# Ge2SeS (R-3m): the pressure that gives a chosen volume per atom

This section asks which pressure gives Ge2SeS (R-3m) a volume per atom of 21.275 Å³, within 0.030 Å³, and answers it with PBE calculations in CP2K. Calculations can be done at 0, 0.5, 1 and 2 GPa and at no other setting.

The first value, obtained at 0 GPa, is 21.457 Å³. It is known that pressure lowers the volume per atom. With the current value too high, the search continues at 0.5 GPa, which yields 21.286 Å³. The result lies close enough to 21.275 Å³, so the search stops after two runs.